### Finding the biaxial strain in the (0001) plane for a target volume per atom in AlCuO2 (P6_3/mmc)

The question is at which biaxial strain in the (0001) plane the volume per atom of AlCuO2 (P6_3/mmc) reaches 9.38 Å³, within 0.03 Å³. Calculations with rigid-ion Morse in LAMMPS answer it. The available settings are limited to -3.6, -2.4, -1.2 and 0 %.

At 0 %, the first run gives 9.84 Å³. The last value was too high. It is known that stretching a crystal usually gives it more volume. We therefore try -1.2 %. With this setting the result is 9.62 Å³.

A linear estimate from the last two runs puts the target near -2.5 %. The closest setting that can be used is -2.4 %. The run there gives 9.40 Å³. This value is close enough to 9.38 Å³. The search ends after three runs.

Here is the complete list of runs described above. They appear in the order in which they were carried out.

| strain (%) | volume per atom (Å³) |
|---|---|
| 0 | 9.84 |
| -1.2 | 9.62 |
| -2.4 | 9.40 |